Objective: a band gap of 1.584 eV ± 0.020 eV for LiZnN (half-Heusler), reached by adjusting the biaxial strain in the (111) plane. Method: GLLB-SC, run in GPAW. Relaxation of the structures had been done separately with PBEsol. No settings other than -1.5, 0, +1.5 and +3 % can be run.

The first run, at 0 %, gives 1.482 eV. The value falls short of the target. To establish which way to go, a run at -1.5 % follows. It gives 1.573 eV. This is within tolerance of the target, and the search ends.